### Volume per atom of ZrGeO4 (I4_1/a) as a function of biaxial strain in the (110) plane

The task is to determine the biaxial strain in the (110) plane that brings the volume per atom of ZrGeO4 (I4_1/a) to 10.406 Å³, allowing a deviation of 0.020 Å³. Each run is a PBEsol calculation in Quantum ESPRESSO. Consider only -1.2, 0, +1.2 and +2.4 %, since runs at any other setting are not possible here.

The first run, at +1.2 %, gives 10.547 Å³. The current result is too high. It is known that stretching a crystal usually gives it more volume. The search therefore moves to 0 %, which gives 10.406 Å³. The result is within the tolerance of the target value, so no further run is needed. The search took two runs.